## Which of the crystals that contain tungsten has the wanted maximum zone-centre phonon frequency without LO shift?

The task is to find, among 11 crystals that contain tungsten, a crystal whose maximum zone-centre phonon frequency without LO shift is 668 cm⁻¹. A deviation of 20 cm⁻¹ is allowed. The calculations use PBEsol in the unnamed code, one crystal after another. We start from the mean atomic mass, which is known for all candidates:

| candidate | mean atomic mass (u) |
|---|---|
| Ta2AlW (P4_2/mmc) | 143 |
| TiWN (Pmn2_1) | 82 |
| NbWSiC (P3m1) | 79 |
| WMoSiGe (Pmm2) | 95 |
| TiNbAl5W (P4/mmm) | 57 |
| TaW2Mo (F-43m) | 161 |
| Ta3W5 (Im-3m) | 183 |
| TaWCN (Pmm2) | 98 |
| TaW2Mo (P2/m) | 161 |
| IrWO4 (Cmmm) | 73 |
| WGeC2 (R3m) | 70 |

To choose, we look at earlier results for crystals that contain tungsten. There, a lower maximum zone-centre phonon frequency without LO shift mostly goes with a higher mean atomic mass.

First we calculate Ta2AlW. This gives 325 cm⁻¹.

The result lies below the target. So we turn to WGeC2, which has a lower mean atomic mass of 70 u. Its value is 662 cm⁻¹.

This matches the target of 668 cm⁻¹, so this crystal is the answer.